We look for the biaxial strain in the (11-20) plane that brings the volume per atom of Zn2TeSe (P3m1) to 25.32 Å³, within 0.02 Å³, calculating each setting with PET-MAD-S 1.6 in UPET 0.3.1. We can only run the calculations at -1.5, -1, -0.5 and 0 %.

First setting: 0 %. Result: 25.63 Å³.

The current value is too high. From physics, stretching a crystal usually gives it more volume. That points us to -1 %, and the run gives 25.32 Å³. That is within the tolerance, and the search ends after two runs.